For GaCu3N (Pm-3m), the pressure is sought at which the density equals 7.471 g/cm³ within a tolerance of 0.020 g/cm³. The calculations are done with r2SCAN in the unnamed plane-wave code. A run may be performed at each of the settings 0, 2.5, 5, 7.5 and 10 GPa, but at no other setting.

The initial calculation at 5 GPa yields 7.722 g/cm³.

With the value too high, the choice of the next setting follows from physics: pressure raises the density. The run at 0 GPa gives 7.460 g/cm³.

This is within the tolerance, and the search ends here.

Interpolated between the runs, the value 7.471 g/cm³ itself lies at about 0.21 GPa.